Which of the films that contain niobium has the wanted work function

Target: a work function of 4.5 eV, within 0.1 eV. Candidates: 12 films that contain niobium. Each is calculated in turn with r2SCAN in the unnamed code.

From earlier calculations, the candidates have the following values of mean nearest-neighbour distance.

| candidate | crystal structure | film | mean nearest-neighbour distance (Å) |
|---|---|---|---|
| TiNbPtRu(110) | – | 9 Å, Pt at the surface | 2.62 |
| NbPSe(001) | Immm | 12.4 Å | 2.54 |
| NbW2CN2(100) | C2 | 9.1 Å | 2.11 |
| ScNb2VB4(010) | Amm2 | 5.0 Å | 2.03 |
| NbAl3(100) | I4/mmm | 3.8 Å | 2.64 |
| ScNbC2(11-20) | R-3m | 6.4 Å | 2.08 |
| ZrTi2NbSi4(100) | – | 10 Å, Nb at the surface | 2.55 |
| NbSbO2(110) | – | 8 Å, Sb at the surface | 2.06 |
| NbSiAs(100) | P4/nmm | 5.2 Å | 2.58 |
| NbMo(010) | Cmmm | 9.1 Å | 2.71 |
| Nb4C3(11-20) | R-3m | 4.7 Å | 2.07 |
| TaNb3S8(100) | Cmmm | 12.7 Å | 2.38 |

Earlier results for films that contain niobium show that a larger mean nearest-neighbour distance mostly goes with a larger work function. This guides the choice.

The search starts with NbW2CN2(100). The result is 3.5 eV. Too low. Next is a crystal with a larger mean nearest-neighbour distance, ZrTi2NbSi4(100) at 2.55 Å. Result: 4.0 eV. Too low, so the search moves to a larger mean nearest-neighbour distance. NbMo(010) has 2.71 Å and gives 4.5 eV. That matches 4.5 eV. Search done after three runs.